**On the pressure needed for a given lattice parameter a in GeSn (I-4m2)**

Calculations with PBEsol in VASP are used to find at which pressure the lattice parameter a of GeSn (I-4m2) comes to 5.4047 Å, within 0.0060 Å. Runs could be performed at 0, 2, 4 and 6 GPa and at no other settings.

Starting at 0 GPa, the value obtained is 5.4500 Å. Here the value was too high, and pressure usually shortens the lattice parameters. The next setting chosen on that basis was 4 GPa, giving 5.3597 Å. The last two runs, joined by a straight line, point to about 2.0 GPa. The closest available setting, 2 GPa, gives 5.4023 Å. That result is within the tolerance, and no further runs were needed.